At which shear strain between [001] and [110] does the band gap of SiC (zinc blende) reach 1.13 eV, within 0.01 eV? I answer this question with calculations using PBEsol in FLEUR. The crystal structures used here had previously been relaxed with PBE. The available data are limited to the settings 0, +1.2, +2.4 and +3.6 %.

A first calculation at 0 % yields 1.26 eV.

I began at one end of the range of settings, and the result there was too high. All remaining candidates lie on the opposite side, so the second run uses +1.2 %. It gives 1.20 eV.

A straight line through the last two runs reaches the target at about +2.6 %. The nearest available setting is +2.4 %, and there I obtain 1.13 eV.

This lies within the tolerance of the target, so I end the search here, after three runs.